The task is to find the pressure that brings the mean nearest-neighbour distance of SrCaSn2O6 (Fm-3m) to 2.1675 Å within 0.0020 Å. I use rigid-ion Morse in LAMMPS for each run. Only the following settings can be computed: 0, 2.5, 5 and 7.5 GPa.

I start at 0 GPa, which gives 2.1885 Å. With the value too high, I use the fact that pressure usually brings the atoms closer together and pick 5 GPa next. This gives 2.1669 Å. That is close enough to the target of 2.1675 Å, and I stop. Interpolating between the runs, I would expect exactly 2.1675 Å at about 4.86 GPa.